I look among 12 crystals of space group R-3m that contain nitrogen for one with a transverse speed of sound of 5.1 km/s within 0.2 km/s, calculating each candidate in turn with PET-MAD-S 1.6 in UPET.

Each candidate's mean atomic mass is known beforehand and appears below.

| candidate | mean atomic mass (u) |
|---|---|
| Pb2IN | 138.83 |
| Zr5HfN8 | 53.33 |
| ScAl2InN4 | 33.72 |
| Y2ScInN4 | 49.20 |
| Pb2NCl | 115.96 |
| Zr2HfAl2N5 | 48.49 |
| Y5Al2N7 | 42.61 |
| YSc4N5 | 33.88 |
| Ti2N | 36.58 |
| ZrNb3N4 | 53.25 |
| Al4GaN5 | 24.77 |
| AlWN2 | 59.71 |

My choice was guided by earlier results for crystals of space group R-3m that contain nitrogen. In these, a higher mean atomic mass mostly comes with a lower transverse speed of sound. My first calculation is for AlWN2 and gives 4.7 km/s. Since the value is below the target, I choose Y2ScInN4, whose mean atomic mass is lower at 49.20 u. Its result is 4.1 km/s. Contrary to the rule of thumb, Y2ScInN4 took the value further from the target. The mean atomic mass clearly does not decide everything, and I go on. Since the value is below the target, I choose Al4GaN5, whose mean atomic mass is lower at 24.77 u. Its result is 6.2 km/s. A linear estimate from the last two results points to a mean atomic mass near 37.57 u. The closest remaining candidate is Ti2N, at 36.58 u, which gives 3.7 km/s. Drawing a straight line through the last two results, I expect the target at a mean atomic mass of about 29.97 u. ScAl2InN4, with 33.72 u, is nearest and gives 5.2 km/s. With this result, the search is complete. This is the crystal I was after.